The goal is to find, among 9 crystals of three elements, a crystal with a minimum direct gap of 3.41 eV. A deviation of 0.10 eV is accepted. The minimum direct gap of each candidate is computed separately with HSEsol in VASP. All calculations start from structures that PBEsol had already relaxed.

Below, the candidates are listed with their known mean atomic mass.

| candidate | mean atomic mass (u) |
|---|---|
| CaMg2As2 (P-3m1) | 47.7 |
| BiFeO3 (R3c) | 62.6 |
| Ga2AsP (Pmn2_1) | 61.3 |
| Si3PbC4 (P3m1) | 42.4 |
| NaFeO2 (P4_12_12) | 27.7 |
| NbVO5 (Cm) | 32.0 |
| HfTi3O8 (Cm) | 37.5 |
| Sc2GaN3 (P-3m1) | 33.6 |
| CdHg2Te3 (P3m1) | 149.4 |

Within crystals of three elements, the mean atomic masses and minimum direct gaps from earlier results mostly move in opposite directions. A higher mean atomic mass thus points to a smaller minimum direct gap. This guides which candidate is tried next.

The search begins with Sc2GaN3, which gives a minimum direct gap of 3.16 eV. The target is higher than this result. A candidate with a lower mean atomic mass is therefore chosen. NaFeO2, at 27.7 u, gives 4.57 eV. The value is above the target. The next candidate needs a higher mean atomic mass. NbVO5 has 32.0 u and gives 3.38 eV. This is the crystal that was looked for. No further candidates need to be checked.